The in-plane stress of AlPt3 (Cu3Au type) as a function of biaxial strain in the (110) plane

Using PBEsol in VASP 6.6.1, we look for the biaxial strain in the (110) plane at which AlPt3 (Cu3Au type) reaches an in-plane stress of 3.560 GPa, allowing a deviation of 0.700 GPa. Runs exist for -1.6, -0.8, +0.8 and +1.6 % and for no other settings, so the question has to be answered on this grid.

We start at -0.8 % and obtain -3.583 GPa. As more stretching needs more tensile stress, and the present value is too low, the search moves towards +1.6 %. With this setting we obtain 6.714 GPa. Drawing a straight line through the last two results, we expect the target near +0.86 %. We run the closest available setting, +0.8 %, and obtain 3.461 GPa. This is within the tolerance of the target, so the search ends here.